## Strain along [100] under uniaxial stress required for a target density of PtSi (Pnma)

At which strain along [100] under uniaxial stress does the density of PtSi (Pnma) reach 12.36 g/cm³, within 0.01 g/cm³? Calculations with PET-OMAD-S in UPET 0.3.1 answer this. Calculations are available only at 0, +1, +2 and +3 %.

The search begins at 0 %, giving 12.46 g/cm³. So far the value is too high, and stretching a crystal usually lowers its density. This points to +1 %, which gives 12.43 g/cm³. The last two runs, joined by a straight line, reach the target at about +3.3 %. The run at +3 %, the nearest setting, yields 12.35 g/cm³. This meets the target within the tolerance, and no further runs are needed.